### Tuning the mean nearest-neighbour distance of GaTlBi2 (P4/mmm) by biaxial strain in the (001) plane

The aim is to find the biaxial strain in the (001) plane that brings the mean nearest-neighbour distance of GaTlBi2 (P4/mmm) to 3.367 Å, to within 0.005 Å. Each run is a calculation with PBEsol in GPAW 26.7.0. Calculations are available only at -1, 0, +1 and +2 %.

The calculation at 0 %, the first in the series, gives 3.332 Å. The value found up to this point is too low. Stretching a crystal usually moves its atoms apart, so the search moves to +2 %, where the result is 3.398 Å. The last two runs, joined by a straight line, point to about +1.1 %. The nearest setting on offer is +1 %. It gives 3.365 Å. The target is reached within the tolerance, and the search finishes here.